Which of 12 crystals of space group Cm that contain oxygen has a bulk modulus of 24.0 GPa, to within 3.0 GPa? The bulk modulus is obtained candidate by candidate from SevenNet-0+D3(BJ) calculations in SevenNet. Each candidate's volume per atom has been determined in earlier calculations. The values are as follows.

| candidate | volume per atom (Å³) |
|---|---|
| MgZnSiO4 | 11.24 |
| Mg2ZrTi3O10 | 12.02 |
| Sc2AlGaO6 | 11.05 |
| Zn3CdO4 | 13.19 |
| MgZrTa2O8 | 12.69 |
| La2SiGeO7 | 15.30 |
| Si4SN4O | 12.43 |
| HfTi2VO8 | 12.62 |
| ZnSn7O8 | 16.85 |
| Y2SiGeO7 | 13.76 |
| Sc2SiGeO7 | 12.11 |
| Sc2Cd3SnO8 | 14.07 |

In earlier work on crystals of space group Cm that contain oxygen, crystals with a larger volume per atom were mostly found to have a lower bulk modulus. The search uses this tendency to select candidates.

Calculated first, HfTi2VO8 has a bulk modulus of 165.2 GPa.

This is too high, so a crystal with a larger volume per atom is taken next: ZnSn7O8, whose volume per atom is 16.85 Å³. It gives 24.0 GPa.

With its result inside the tolerance, this crystal is the one sought, and no further candidates are examined.